How the shear strain between [001] and [110] controls the mean nearest-neighbour distance of Sr2NiMoO6 (Fm-3m)

For Sr2NiMoO6 (Fm-3m), the mean nearest-neighbour distance depends on the shear strain between [001] and [110]. The aim is a mean nearest-neighbour distance of 2.0635 Å, within 0.0003 Å. We calculate it with PET-OMat-S in UPET 0.3.1. Runs are possible at 0, +1.5, +3 and +4.5 %, and at no other setting.

A first calculation at 0 % yields 2.1131 Å.
The value from the first run is too high. That run used the outermost setting, so nothing lies further in that direction. We therefore turn to +3 %, and obtain 2.0640 Å.
The step was in the right direction but too small. The next setting is +4.5 %. There the value is 2.0633 Å.
This is within the tolerance. No further run is needed.
If we interpolate between the runs, exactly 2.0635 Å corresponds to about +4.07 %.